# Matching a chosen band gap within crystals that contain indium

Runs with PW91 in GPAW 26.7.0 are made on 13 crystals that contain indium, one candidate at a time, to find one with a band gap of 1.033 eV to within 0.080 eV.

Values of mean nearest-neighbour distance already calculated for the candidates:

```
candidate           mean nearest-neighbour distance (Å)
AlGaIn2Se6 (P-6m2)                               2.6034
AlGaInP3 (Imm2)                                  2.4250
GaInP2 (P-4m2)                                   2.4556
InAlN2 (P-4m2)                                   1.9908
GaInN2 (P4/mmm)                                  2.2542
GaInAs2 (P-4m2)                                  2.5535
Sc2AlInN4 (P3m1)                                 2.0362
In2AsP (P3m1)                                    2.6043
GaInSb2 (P-4m2)                                  2.7437
Y2AlInN4 (P3m1)                                  2.1003
Sr2InAgO4 (P4/mmm)                               2.2079
ScInN2 (R-3m)                                    2.2807
ScInO3 (R3c)                                     2.0874
```

The choice is steered by earlier results for crystals that contain indium, in which mean nearest-neighbour distance and band gap mostly move in opposite directions, a larger mean nearest-neighbour distance going with a smaller band gap.

The first candidate is GaInN2, and its band gap comes out as 0.000 eV.

The value falls short, so we pick Sc2AlInN4, with a smaller mean nearest-neighbour distance of 2.0362 Å. Result: 1.683 eV.

Linear estimate from the last two results: a mean nearest-neighbour distance of about 2.1204 Å. The closest remaining candidate is Y2AlInN4, at 2.1003 Å, which gives 1.109 eV.

This crystal is the one sought, and the search ends.